We look for the thickness of a film with (100) faces that gives Mg2AlAgS4 (I-42m) a mean nearest-neighbour distance of 2.3263 Å, within 0.0020 Å. Each run is a MACE-MPA-0 calculation in MACE. Runs were possible at a fixed set of settings only. These were 5.7, 8.5, 11.3 and 14.2 Å.

The first run is at 8.5 Å. It gives 2.3100 Å. The result is below the target. We need a second point to learn the direction. At 5.7 Å, we get 2.2867 Å. This made things worse. A run on the other side, at 11.3 Å, gives 2.3182 Å. This is closer, but not there yet. We push on to 14.2 Å and get 2.3274 Å. That meets the target of 2.3263 Å, so the search is over.